The question here is at which biaxial strain in the (11-20) plane the density of Co3NiSi4 (R3) reaches 6.618 g/cm³, within 0.020 g/cm³. We answer it with PET-OMAD-S calculations in UPET 0.3.1. The available settings are limited to -2, -1, 0, +1 and +2 %.

The first calculation is done at 0 %. It comes out at 6.781 g/cm³. Our current value is too high, and stretching a crystal usually lowers its density. The search therefore moves to +1 %, which gives 6.698 g/cm³. From a straight line through the previous two runs, the estimate is about +2.0 %. The next run is at +2 %, as near to it as we can get, giving 6.613 g/cm³. The result is close enough to the target, so we are done after three runs.